Screening crystals that contain selenium for a target c-axis lattice thermal conductivity at 300 K

Goal: a c-axis lattice thermal conductivity at 300 K of 8.7 W/(m K), within 0.3 W/(m K), among 14 crystals that contain selenium. One candidate per run, calculated with PBEsol in VASP. The transverse speed of sound of every candidate is known from earlier calculations and is listed below.

```
candidate          transverse speed of sound (km/s)
ZnCdSeS (P3m1)                                2.029
Be2TeSe (P-4m2)                               3.099
Zn3SeS2 (I-4m2)                               2.632
AlPSe4 (I-4)                                  1.847
La2SeO2 (P-3m1)                               2.819
SiSe2 (I-42d)                                 1.946
MgZnSe2 (P6_3mc)                              2.168
MgZn2Se3 (I-4m2)                              2.220
ZnCdSe2 (P-4m2)                               1.933
MgZn2Se2S (I-4m2)                             2.330
Li4SeS (P4/mmm)                               3.562
Zn2TeSe (P-4m2)                               2.125
Sr2CaSe3 (P-3m1)                              2.629
Zn3CdSe4 (P-4m2)                              2.109
```

In earlier results on crystals that contain selenium, transverse speeds of sound and c-axis lattice thermal conductivities at 300 K mostly rise together, a higher transverse speed of sound going with a higher c-axis lattice thermal conductivity at 300 K. The search relies on this.

1. The first candidate is MgZn2Se3, with a c-axis lattice thermal conductivity at 300 K of 9.3 W/(m K).
2. Since the value is too high, the next candidate is MgZnSe2, whose transverse speed of sound is lower (2.168 km/s). Result: 8.5 W/(m K).

This is the crystal being looked for. The search ends after two runs.